To find a Young's modulus of 292.7 GPa within 8.0 GPa among 14 crystals of space group Cmmm, the candidates are calculated one by one with SevenNet-l3i5 in SevenNet 0.13.0. The following table reports the volume per atom of each candidate from earlier calculations.

| candidate | volume per atom (Å³) |
|---|---|
| Al6CoNi3Ru2 | 12.6 |
| RuWMoB2 | 11.3 |
| SrLi2TaNbO7 | 12.3 |
| FeWMoB2 | 10.5 |
| LaLuMgGe2 | 23.7 |
| TiMo7 | 16.0 |
| TiMnGa2 | 14.4 |
| CoCu | 11.3 |
| Fe5Co3Ni2 | 11.3 |
| TaInS2O2 | 17.1 |
| LuTaO4 | 13.0 |
| Pb4TeSe3 | 31.4 |
| Sc2AlInN4 | 11.1 |
| HfTiTa2O8 | 11.9 |

For crystals of space group Cmmm, earlier results indicate that the volume per atom and the Young's modulus mostly move in opposite directions: a larger volume per atom tends to accompany a smaller value of Young's modulus. The choice of candidates follows this.

The first candidate is LaLuMgGe2, with a Young's modulus of 80.8 GPa. Too low a value calls for a smaller volume per atom, so FeWMoB2 (10.5 Å³) follows. It gives 293.2 GPa. The crystal therefore meets the requirement, and no further candidate is examined.